### Choosing the biaxial strain in the (110) plane that gives AlP (zinc blende) a target minimum direct gap

We search for the biaxial strain in the (110) plane that gives AlP (zinc blende) a minimum direct gap of 2.942 eV within 0.010 eV. The minimum direct gap is calculated with LDA in Elk. All crystal structures had previously been relaxed using PBEsol. Only the settings -1, -0.5, 0, +0.5 and +1 % are available for calculation.

Run 1 is at 0 % and gives 3.048 eV. This is above the target. Since one run gives no direction, a second is made at +0.5 %. The result is 2.946 eV. The deviation from 2.942 eV is within the tolerance. In total, the search took two runs.